Screening crystals of the NiAs type that contain sulfur by volume per atom

The aim is to find, among 9 crystals of the NiAs type that contain sulfur, one with a volume per atom of 27.3 Å³, within 0.6 Å³. Candidates are calculated one by one with PBE in VASP.

Each candidate's mean atomic mass, known beforehand, is given below.

| candidate | mean atomic mass (u) |
|---|---|
| BeS | 21 |
| PtS | 114 |
| PbS | 120 |
| WS | 108 |
| ScS | 39 |
| BiS | 121 |
| CdS | 72 |
| VS | 42 |
| BaS | 85 |

The choice is guided by earlier results for crystals of the NiAs type that contain sulfur: where the mean atomic mass is higher, the volume per atom is mostly larger as well. First: VS. Result: 13.3 Å³. That is too low, so the next candidate has a higher mean atomic mass: PtS, at 114 u. It gives 16.9 Å³. Too low. Next comes BiS, with a higher mean atomic mass of 121 u. Result: 27.2 Å³. This is the crystal that was looked for, so the search ends.